The band gap of LaGaO3 (R-3c) and the strain along [1-100] under uniaxial stress that delivers it

The question is simple: for which strain along [1-100] under uniaxial stress does the band gap of LaGaO3 (R-3c) come to 4.28 eV, within a margin of 0.01 eV? Calculations with r2SCAN in the unnamed code supply the answer. The choice is limited, as the calculations can be carried out only at 0, +1.2, +2.4 and +3.6 %.

At 0 %, the starting point, the result is 4.44 eV. The search began at an extreme setting, and the result came out too high. That leaves settings on one side only. Trying +1.2 % next gives 4.36 eV.

If the last two results are joined by a straight line, the target lies at about +2.4 %. The nearest setting available, +2.4 %, gives 4.28 eV. That lies within the tolerance, and no further runs are needed.